### Tuning the lattice parameter a of Ga4InAs5 (R3m) by pressure

At which pressure does the lattice parameter a of Ga4InAs5 (R3m) reach 3.9771 Å, within 0.0080 Å? We answer this with PET-OMat-S calculations in UPET. Only the settings 0, 2, 4 and 8 GPa are available, so the search is limited to these values.

The first run, at 0 GPa, gives 4.1312 Å. Our value is too high, and pressure usually shortens the lattice parameters. The search therefore moves to 4 GPa, where we get 4.0445 Å. A straight line through the last two runs reaches the target at about 7.1 GPa. The nearest available setting is 8 GPa, which gives 3.9768 Å. The value lies within the tolerance of the target, so no further runs are needed.